Among 15 crystals of three elements, I searched for the one whose band gap is 5.548 eV, with a tolerance of 0.200 eV. I calculated the band gap for each candidate in turn using r2SCANh in VASP. The crystal structures used here had already been relaxed with PBE. Before calculating anything, I listed the known mean atomic mass of every candidate.

| candidate | mean atomic mass (u) |
|---|---|
| In2AsP (P3m1) | 83.9 |
| LuYO3 (R32) | 62.4 |
| AlBN2 (P3m1) | 16.5 |
| Sr4As2O (I4/mmm) | 73.8 |
| Mn2BiCl (P-6m2) | 88.6 |
| SrSnO3 (I4/mcm) | 50.9 |
| ZnSnO3 (R32) | 46.4 |
| InBN2 (P3m1) | 38.4 |
| Ga4SbAs3 (P-43m) | 78.2 |
| TiSiO4 (Cmmm) | 23.3 |
| AlIn3As4 (P-43m) | 83.9 |
| LiNbO3 (R3c) | 29.6 |
| ZnSnSb2 (I-42d) | 106.9 |
| Y3GaN4 (P-43m) | 49.1 |
| LuScO3 (R32) | 53.6 |

My choice was guided by a trend in earlier results for crystals of three elements: those with a higher mean atomic mass mostly have a smaller band gap.

I started with InBN2, which gave 1.711 eV. Because the result was too low, I looked for a lower mean atomic mass and chose AlBN2 at 16.5 u. I got 5.537 eV. That meets the target of 5.548 eV within the tolerance, so this is the crystal I wanted, found after two runs.